Runs with PBE in CP2K 2026.2 are used to find the shear strain between [100] and [001] at which Ba2HfTiO6 (P4/mmm) has a band gap of 2.307 eV, to within 0.004 eV. Before these calculations, the crystal structures were relaxed with PBEsol. Calculations are available only at the following settings: 0, +1.12, +2.25 and +3.38 %.

At 0 %, the first run yields 2.323 eV.

The first run was made at a setting at one end of the range, and its value was too high, so only settings on one side remain. The next run therefore uses +2.25 %, which gives 2.271 eV.

A linear estimate based on the last two runs gives about +0.7 %. Taking the nearest available setting, +1.12 %, the result is 2.304 eV.

This value is acceptable, being within the tolerance, and the search concludes with three runs in all.